This section determines which biaxial strain in the (001) plane brings the mean nearest-neighbour distance of MoAs (I4_1md) to 2.5332 Å within 0.0007 Å, using PET-OMAD-S in UPET. Calculations are available only at -1, -0.5, 0, +0.5 and +1 %.

The initial run is made at 0 % and gives 2.5371 Å.

So far the value is too high. It is known that stretching a crystal usually moves its atoms apart. The next run accordingly used -0.5 % and obtained 2.5332 Å. This satisfies the tolerance around the target 2.5332 Å, and the search concludes after two runs.